We want the pressure that brings the lattice parameter c of W2MoS9 (Cmmm) to 4.569 Å, with a tolerance of 0.004 Å. To find it, we run calculations with PET-OMAD-S in UPET at several settings. Keep in mind that results can be obtained for 0, 1.5, 3 and 4.5 GPa only, so those are the settings we can check.

Run one is at 0 GPa and yields 4.640 Å. With the result too high, we use a piece of physics: pressure usually shortens the lattice parameters. That puts the next setting at 1.5 GPa, and the calculation gives 4.614 Å.

Using a linear estimate through the last two points gives about 4.1 GPa. The nearest setting is 4.5 GPa, and there the value is 4.569 Å. That is within the tolerance of the target, so no further runs are needed.

Here is the complete list of runs, in the order in which they were done.

| pressure (GPa) | c (Å) |
|---|---|
| 0 | 4.640 |
| 1.5 | 4.614 |
| 4.5 | 4.569 |